Which of these 9 crystals of space group P4/nmm has a Young's modulus of 91 GPa, within 10 GPa? The Young's modulus is calculated for one candidate at a time with r2SCAN in the unnamed plane-wave code. From earlier calculations, we already know the mean nearest-neighbour distance of every candidate. The table lists them.

| candidate | mean nearest-neighbour distance (Å) |
|---|---|
| NaLiTe | 2.92 |
| HfTiC2 | 2.17 |
| BaSrHfSnO6 | 2.22 |
| BaSrHfTiO6 | 2.16 |
| MoO3 | 1.79 |
| LaZnSbO | 2.56 |
| MoSiGe | 2.59 |
| RuSiGe | 2.42 |
| ZrAg | 2.91 |

Earlier results for crystals of space group P4/nmm show that those with a larger mean nearest-neighbour distance mostly have a lower Young's modulus. We use this to choose the next candidate.

1. Candidate one is HfTiC2, which gives 452 GPa.
2. Since the result is too high, we turn to NaLiTe, which has a larger mean nearest-neighbour distance (2.92 Å). It gives 39 GPa.
3. By a linear estimate, the target needs a mean nearest-neighbour distance of about 2.83 Å. Among the remaining crystals, ZrAg is closest at 2.91 Å. Its result is 134 GPa.

The window for the mean nearest-neighbour distance is 2.91 Å to 2.92 Å, based on the results so far and the rule guiding the search. Checked against the untried candidates, it comes up empty. The nearest value we found was 134 GPa, for ZrAg. The search ends without a match.